# Choosing the biaxial strain in the (0001) plane that gives Ti2AlC (P6_3/mmc) a target density

The task in this exercise is to find the biaxial strain in the (0001) plane that brings the density of Ti2AlC (P6_3/mmc) to 3.93 g/cm³, to within 0.01 g/cm³, using CHGNet 0.3.0 as implemented in the chgnet package. Calculations are available only at the following settings: -2, -1, 0, +1 and +2 %.

Starting at 0 %, the calculation yields 4.01 g/cm³. So far the result is too high. We know that stretching a crystal usually lowers its density. Following that, the next run uses +1 % and yields 3.97 g/cm³.

Fitting a straight line to the last two results puts the target at roughly +2.0 %. Running at +2 %, the nearest setting, gives 3.93 g/cm³. With this result inside the tolerance, the search ends after three runs.

All of the runs discussed in the steps above are summarised in the table that follows, in the order they were made.

| strain (%) | density (g/cm³) |
|---|---|
| 0 | 4.01 |
| 1 | 3.97 |
| 2 | 3.93 |